Which of 12 crystals that contain selenium has a band gap of 2.37 eV, within 0.10 eV? We calculate the band gap with HSE06 in VASP, one candidate at a time. All structures here are relaxed beforehand with r2SCAN. We already know the mean atomic mass of every candidate, as the table shows.

<table>
<tr><th>candidate</th><th>structure</th><th>mean atomic mass (u)</th></tr>
<tr><td>Se2C</td><td>C222_1</td><td>57</td></tr>
<tr><td>Ca2CdSe2F2</td><td>P-4m2</td><td>56</td></tr>
<tr><td>Cd4Te2SeS</td><td>P3m1</td><td>102</td></tr>
<tr><td>AlCdAsSe</td><td>R3m</td><td>73</td></tr>
<tr><td>MgIn2Se4</td><td>I-42m</td><td>81</td></tr>
<tr><td>Mg3Zn3Se5O</td><td>R32</td><td>57</td></tr>
<tr><td>Zn3Se2S</td><td>P3m1</td><td>64</td></tr>
<tr><td>Ca2TeSe</td><td>R-3m</td><td>72</td></tr>
<tr><td>Cd4HgSe5</td><td>I-4m2</td><td>105</td></tr>
<tr><td>Cd4TeSe3</td><td>P-43m</td><td>102</td></tr>
<tr><td>TaNbSe5</td><td>P2/m</td><td>96</td></tr>
<tr><td>Zn4SeS3</td><td>P-43m</td><td>55</td></tr>
</table>

For crystals that contain selenium, earlier results link a higher mean atomic mass to a smaller band gap in most cases. We let this steer the search.

We begin the search with Cd4Te2SeS and obtain 0.98 eV. The value is too low. Next comes AlCdAsSe, whose mean atomic mass of 73 u is lower, and it gives 1.96 eV. The last two results, on a straight line, place the target at a mean atomic mass near 61 u. Zn3Se2S lies closest with 64 u and gives 2.56 eV. Joining the last two results with a straight line, we expect the target near a mean atomic mass of 67 u. The nearest candidate left is Ca2TeSe, with 72 u. It yields 2.38 eV. That value matches the target, 2.37 eV, and the search ends after four runs.